The question is at which strain along [010] under uniaxial stress the minimum direct gap of GeSe (Pnma) reaches 1.405 eV, within 0.006 eV. We answer it with HSE06 calculations in VASP. The crystal structures were relaxed beforehand with r2SCAN+rVV10, a different method from the one used here. Any run has to use one of -1, -0.5, 0, +0.5 and +1 %. Settings in between are not available.

Starting from +0.5 %, we obtain 1.462 eV. Too high, and with a single point the direction is unclear. A second run at 0 % gives 1.430 eV. A straight line through the last two runs reaches the target at about -0.39 %. The nearest available setting is -0.5 %, and it gives 1.401 eV. That is within the tolerance, so the search stops here.